Searching among crystals that contain nitrogen for a chosen static permittivity

Which of 10 crystals that contain nitrogen has a static permittivity of 11.8, within 1.0? The static permittivity is calculated with r2SCAN in the unnamed plane-wave code, one candidate at a time.

The following table gives the band gap for every candidate, taken from earlier calculations.

| candidate | structure | band gap (eV) |
|---|---|---|
| GaAlN2 | P4/mmm | 1.75 |
| Si2Ge3SnN8 | Pm | 2.70 |
| ScInN2 | Pmn2_1 | 1.87 |
| Sc2InN3 | Immm | 1.55 |
| SiN | Pnnm | 2.05 |
| YAlInN3 | P3m1 | 2.00 |
| ZnGeN2 | P2_1/c | 2.06 |
| Mg2SiGeN4 | I-4 | 4.04 |
| CuAg2Se2C3SN3 | Cm | 2.16 |
| YSc2AlN4 | R3m | 0.59 |

The choice of candidates is guided by a trend seen in earlier results for crystals that contain nitrogen, in which a larger band gap is mostly accompanied by a lower static permittivity.

1. The first candidate is CuAg2Se2C3SN3, whose static permittivity comes out as 6.6.
2. Too low, then. Moving to a smaller band gap leads to ScInN2 (1.87 eV), for which the calculation returns 11.7.

This crystal is therefore the one sought, and the search ends here.